Target effective hole mass among crystals that contain magnesium

The aim is to find which of 11 crystals that contain magnesium has an effective hole mass of 0.549 mₑ, within 0.020 mₑ. The effective hole mass is calculated with MS2 in VASP 6.6.1, one candidate at a time.

The table lists the band gap of the candidates, taken from earlier calculations.

```
candidate           band gap (eV)
MgCdTeSe (Pmm2)              1.56
MgZnO2 (P4/mmm)              1.66
Mg2GeO4 (spinel)             3.45
MgHgSe2 (P6_3mc)             0.50
Mg3CdSeS3 (Amm2)             2.44
Mg2CdHgSeS3 (Amm2)           1.49
MgWN2 (P6_3/mmc)             1.20
MgCdHg2SeS3 (Pm)             0.56
Mg4HfTiS8 (P222_1)           1.42
CaMg2N2 (P-3m1)              2.41
MgMnTeSe (Pmm2)              1.92
```

Among crystals that contain magnesium, a larger band gap has mostly gone with a larger effective hole mass in earlier results. The search uses this as a guide.

1. First, CaMg2N2 is calculated: 0.482 mₑ.
2. The result is too low. Next is Mg3CdSeS3, whose band gap is larger (2.44 eV), giving 0.537 mₑ.

The result meets the target of 0.549 mₑ within tolerance, and the search ends with this crystal after two runs.